The aim is to identify, among 13 point defects in crystals that contain cadmium, a crystal whose change in volume per atom is −1.0 % within 0.1 %. Candidates are calculated sequentially with r2SCAN+rVV10, using the unnamed plane-wave code.

Values of distance to the site's neighbours for the candidates, as obtained in earlier calculations, are collected below.

| candidate | crystal structure | defect | mean distance to neighbours (Å) |
|---|---|---|---|
| Cd2SnO4 | Pbam | Ge-doped, cell of 28 atoms | 1.94 |
| CdGeP2 | I-42d | Si-doped, cell of 32 atoms | 2.48 |
| TaGaCd2P4 | Pmm2 | Ge-doped, cell of 32 atoms | 2.63 |
| Cd2Sn2Sb3P | C2 | Pb-doped, cell of 32 atoms | 2.83 |
| Mg2ZnCdO4 | Amm2 | Bi-doped, cell of 32 atoms | 2.24 |
| NaCdSb | Pnma | In-doped, cell of 24 atoms | 2.93 |
| BeCdGe2As4 | I-4 | Sb-doped, cell of 40 atoms | 2.69 |
| CdCu2SnTe2S2 | Fmm2 | 20% Ga | 2.49 |
| Mg2ZnCd2HgTe6 | C2 | 25% In | 2.92 |
| CdSiP2 | I-42d | Ni-doped, cell of 40 atoms | 2.26 |
| GaCdSbS | R3m | Ge-doped, cell of 28 atoms | 2.58 |
| Ga4CdO7 | C2/c | Ni-doped, cell of 24 atoms | 1.85 |
| CdS | zinc blende | Cr-doped, cell of 32 atoms | 2.40 |

Earlier results show that for point defects in crystals that contain cadmium the change in volume per atom is mostly larger when the distance to the site's neighbours is larger. The choice of candidates follows this trend. Starting with Ge-doped Cd2SnO4, the calculated change in volume per atom is −2.3 %. Since the value falls short of the target, the search moves to a larger distance to the site's neighbours and takes Ni-doped CdSiP2 (2.26 Å). Its result is −2.3 %. With the value too low, the next choice is Ge-doped TaGaCd2P4, whose distance to the site's neighbours of 2.63 Å is larger. The calculation gives 0.2 %. From the last two results, a linear estimate locates the target at a distance to the site's neighbours of about 2.45 Å. Si-doped CdGeP2, at 2.48 Å, is the closest candidate left and gives 0.5 %. For Si-doped CdGeP2, the result departs from the target instead of approaching it. This indicates that the distance to the site's neighbours does not account for everything. The search continues nonetheless. With the value too high, the next choice is Cr-doped CdS, whose distance to the site's neighbours of 2.40 Å is smaller. The calculation gives −1.1 %. The value is within the tolerance of the target, so this is the crystal that was looked for, and five runs were needed.